The target is a formation energy of -3.45 eV/atom ± 0.06 eV/atom for AlGa3O6 (R3). The required share of Ga replaced by Sc is found from PBEsol runs in ABINIT 10.8.3. Calculations are available only at 0, 33.3, 66.7 and 100 %.

The first run, at 33.3 %, gives -2.62 eV/atom. A second point is needed, as the value is too high and its trend unknown. At 100 %, it is -3.46 eV/atom. With this result within tolerance, the search for -3.45 eV/atom ends. Interpolation between the runs places exactly -3.45 eV/atom at about 99.2 %.